Here we search for the pressure at which the mean nearest-neighbour distance of KCaZrTaO6 (F-43m) equals 2.1643 Å to within 0.0010 Å, using SevenNet-l3i5 in SevenNet. We can only run the calculation at 0, 2, 4, 6 and 8 GPa.

The first run, at 8 GPa, gives 2.1582 Å. With the value too low at this point, the physics helps: pressure usually brings the atoms closer together. Following that, the next setting is 4 GPa, which gave 2.1722 Å. Drawing a straight line through the last two results puts the target at about 6.3 GPa. We run at 6 GPa, the closest setting available, and get 2.1650 Å. This meets the target of 2.1643 Å within the tolerance, so no further runs are needed.